Finding a suitable mean nearest-neighbour distance among crystals of two elements

This page records a search among 12 crystals of two elements for a mean nearest-neighbour distance of 2.12 Å (tolerance 0.04 Å). Each candidate was calculated individually with PBEsol+D3 as implemented in SIESTA. Each candidate is listed below together with its known mean atomic mass.

| candidate | structure | mean atomic mass (u) |
|---|---|---|
| Cu2O | Pn-3m | 48 |
| SnO2 | P6_422 | 50 |
| CaH2 | fluorite | 14 |
| KO | P-62m | 28 |
| Si3N4 | P6_3/m | 20 |
| InAs | wurtzite | 95 |
| RbO | P-62m | 51 |
| CsO | P-62m | 74 |
| SiO2 | rutile | 20 |
| AsSe | P-3m1 | 77 |
| AlAs | wurtzite | 51 |
| AgI | wurtzite | 117 |

In earlier results for crystals of two elements, crystals with a higher mean atomic mass have mostly shown a larger mean nearest-neighbour distance. This observation is used to choose among the candidates.

A first calculation on InAs yields 2.63 Å.

As the result exceeds the target, the search moves to a lower mean atomic mass. The next candidate, Cu2O (48 u), yields 1.82 Å.

Linear estimate from the last two results: a mean atomic mass of about 65 u. The closest remaining candidate is CsO, at 74 u. It gives 2.19 Å.

The value lies above the target. RbO, whose mean atomic mass is lower at 51 u, is therefore calculated next and gives 2.14 Å.

This is the crystal that was looked for, and the search concludes after four runs.